### Volume per atom of WO3 (ReO3 type) as a function of biaxial strain in the (001) plane

Target: a volume per atom of 14.023 Å³ for WO3 (ReO3 type), within 0.030 Å³. Setting: biaxial strain in the (001) plane. Method: rSCAN in VASP. For this, the options are -1, -0.5, 0, +0.5 and +1 %, with nothing outside that list.

We start at 0 %, which gives 13.758 Å³. The value so far is too low. Since stretching a crystal usually gives it more volume, the next run uses +1 %, which gives 14.013 Å³. That falls within tolerance, which finishes the search in two runs.